This search covers 8 films that contain zinc. The aim is an electron affinity of 4.924 eV, with a tolerance of 0.050 eV, and the electron affinity is computed with PBE in GPAW for one candidate at a time. Earlier calculations already give the mean nearest-neighbour distance for every candidate. These values are collected here.

\begin{tabular}{lrrr}
\hline
candidate & crystal structure & film & mean nearest-neighbour distance (Å) \\
\hline
ZnSiN2(11-20) & P3m1 & 9.2 Å & 1.7778 \\
CdZnS2(11-20) & R3m & 4.0 Å & 2.3246 \\
ZnP2O6(001) & C2/c & 7.1 Å & 1.5843 \\
Mg2ZnO3(001) & Immm & 18.1 Å & 2.0886 \\
ZnO(10-10) & wurtzite & 11.4 Å & 1.9428 \\
Zn4TeSeS2(010) & Cm & 6.1 Å & 2.3652 \\
ZnCdO2(11-20) & P3m1 & 3.4 Å & 1.9378 \\
ZnCd2S3(11-20) & P3m1 & 6.1 Å & 2.4036 \\
\hline
\end{tabular}

We let earlier results guide the search. For films that contain zinc, those with a larger mean nearest-neighbour distance have mostly shown a smaller electron affinity.

1. We started with Zn4TeSeS2(010), which gives 3.647 eV.
2. Since the value is too low, we picked ZnCdO2(11-20), which has a smaller mean nearest-neighbour distance of 1.9378 Å. The result is 4.369 eV.
3. Drawing a straight line through the last two results, we expect the target at a mean nearest-neighbour distance of roughly 1.6093 Å. ZnP2O6(001), with 1.5843 Å, is the nearest remaining candidate and gives 4.902 eV.

This crystal is the one we were looking for, so the search stops here.